## A search over crystals of space group P4/mmm that contain oxygen for a given density

Among 10 crystals of space group P4/mmm that contain oxygen, one is sought with a density of 7.264 g/cm³, within 0.080 g/cm³. Since each density must be calculated with PBE in VASP, the candidates are taken one by one.

The mean atomic mass is already known for each candidate and is listed below.

```
candidate   mean atomic mass (u)
LaYFe2O6                      44
Sr2NbSbO6                     49
Ti3SnPb2O9                    55
Sr2CoNiO5                     41
VPbSeO2                       74
NbInPb2O6                     72
MnNiO2                        36
LiMg6InO8                     25
Y2TiCoO6                      38
La3Al2RuO9                    48
```

The choice is guided by earlier results for crystals of space group P4/mmm that contain oxygen, which show that those with a higher mean atomic mass mostly have a higher density.

1. For LiMg6InO8, taken first, the result is 4.083 g/cm³.
2. Since the value lies below the target, NbInPb2O6 follows, with its higher mean atomic mass of 72 u. It yields 8.375 g/cm³.
3. According to a straight line through the last two points, the target lies at a mean atomic mass of about 60 u. The remaining candidate closest to this is Ti3SnPb2O9 (55 u), giving 7.307 g/cm³.

The target is met by Ti3SnPb2O9, which gives 7.307 g/cm³.